The task: find the biaxial strain in its plane that gives Nb2Mo2Se3S5 (single layer) a density of states near the Fermi level of 0.87 states/eV per atom, within 0.01 states/eV per atom. We use GFN1-xTB in tblite 0.8.0. Only the settings 0, +1, +2 and +3 % are available for a run, and the search stays within them.

At 0 %, the first calculation yields 0.83 states/eV per atom. The search starts at the end of the available range, but the value there is too low. As a result, every remaining candidate lies on one side, and +1 % comes next. It yields 0.87 states/eV per atom. This lies within the tolerance, so the search stops after two runs.